This search concerns SrZr2PbO6 (Pmm2): which pressure brings its volume per atom to 14.653 Å³, within 0.060 Å³? Each run is a calculation with PBE in VASP. Calculations are possible at 0, 2.5, 5 and 7.5 GPa and at no other settings.

The first run, at 7.5 GPa, gives 14.061 Å³. It is known that pressure lowers the volume per atom. With the current value too low, this points to 5 GPa as the next setting, which gives 14.288 Å³.

By a linear estimate from the last two runs, the target lies near 1.0 GPa. The closest available setting, 0 GPa, gives 14.829 Å³. The last two runs, joined by a straight line, point to about 1.6 GPa. At 2.5 GPa, the nearest setting available, the result is 14.539 Å³. No setting meets the tolerance. The target of 14.653 Å³ lies between the results for 0 GPa and 2.5 GPa, which are neighbouring settings, but neither result is close enough. The closer of the two is 2.5 GPa, with 14.539 Å³. A straight line between the two results reaches the target at about 1.5 GPa.